Minimum direct gap of ZrHfSe4 (single layer) tuned by biaxial strain in its plane

Calculations with PBE in FLEUR MaX-R8.1 were used to find the biaxial strain in its plane that brought the minimum direct gap of ZrHfSe4 (single layer) to 0.64 eV, within 0.02 eV. We could run the calculations at 0, +1, +2 and +3 %, and at no other settings.

First run at +3 %: 0.85 eV. The first run had used a setting at one end of the range, and its result was too high. Only settings on one side were left, so +1 % came next. It gave 0.64 eV. This result was close enough to the target of 0.64 eV, within the tolerance, and the search was finished.